# A target bulk modulus among crystals that contain carbon

The search covers 11 crystals that contain carbon for a bulk modulus of 84 GPa, within 8 GPa. Each candidate is run separately with PET-OMat-S in UPET 0.3.1.

Earlier calculations already provide the formation energies of the candidates, shown here:

```
candidate	structure	formation energy (eV/atom)
Ge3C	Cm	0.449
Nb4CN3	Pm-3m	-0.820
Si8GeSnC10	C222	-0.058
Si8Sn3C	C222	0.230
TaNb4C5	P-6m2	-0.156
ZrHf6C4N3	R3m	-1.380
Zr3CN2	P2_1/m	-1.559
TiWSiC	Pmm2	-0.176
GePb4C3	P-4m2	1.205
Ta2NbCN2	Amm2	-0.886
Mn4Sn2CN	P-3m1	-0.055
```

The choice is guided by earlier results for crystals that contain carbon: a higher formation energy has mostly come with a lower bulk modulus. Ta2NbCN2 comes first. Its bulk modulus is 292 GPa. To come down, the next choice is GePb4C3, whose formation energy of 1.205 eV/atom is higher. It gives 64 GPa. The result is too low. Next comes Ge3C, whose formation energy is lower (0.449 eV/atom). It gives 85 GPa. The result meets the target of 84 GPa, which ends the search with this crystal.